Among 13 crystals that contain calcium, a crystal with a minimum direct gap of 1.671 eV, within 0.100 eV, is sought. Each candidate is calculated in turn with MS2 using VASP 6.6.1. The geometries used here had been relaxed with PBEsol. The mean atomic mass of each candidate is already known and is listed below.

```
candidate	mean atomic mass (u)
Sr2Ca2SiGe (Pmn2_1)	59
Ca4SbPO (I4mm)	47
Ca3SbN (Pm-3m)	51
CaHfO3 (cubic perovskite)	53
Ca6P2TeC (P4/mmm)	44
CaTi2PbO6 (I-42m)	44
CaMoO4 (I4_1/a)	33
Ca2ZrTiO6 (P4mm)	32
CaMoS4 (I4_1/a)	44
CaSnO3 (R-3)	41
CaMoSe4 (I4_1/a)	75
CaSb2O6 (P-31m)	42
CaSc2Sn2 (P4mm)	73
```

As a guide, earlier data on crystals that contain calcium show that the minimum direct gap is mostly smaller for those whose mean atomic mass is higher.

The search starts with Ca2ZrTiO6, which gives 3.473 eV. The result is too high. The next candidate, Ca4SbPO, has a higher mean atomic mass (47 u) and gives 1.601 eV. The search ends here, since this crystal meets the target within the tolerance.